Using LDA in GPAW 26.7.0, the biaxial strain in the (0001) plane is varied until the density of ZrS2 (CdI2 type) lies within 0.020 g/cm³ of 4.212 g/cm³. Runs are possible at -4.5, -3, -1.5 and 0 % only, so the answer has to be one of these settings.

The first run, at -3 %, gives 4.315 g/cm³.

So far the result is too high, and because stretching a crystal usually lowers its density, the search moves to -1.5 %. There the calculation gives 4.202 g/cm³. That result lies close enough to 4.212 g/cm³, so no further run is needed.